Calculations with PBEsol in VASP 6.6.1 are used to find the biaxial strain in the (001) plane at which Zn2PdPt (Pmmm) has a strain normal to the plane of -1.64 %, to within 0.20 %. The choice is limited to -2, -1, +1 and +2 %, because runs were possible only at these settings.

We start at +1 %, which gives -0.82 %.

Up to this point the value was too high. It is known that a crystal that is stretched in a plane usually gets thinner across it, so the search moved to +2 % and obtained -1.56 %.

The result lies close enough to -1.64 % to count as a match, and the search stopped here.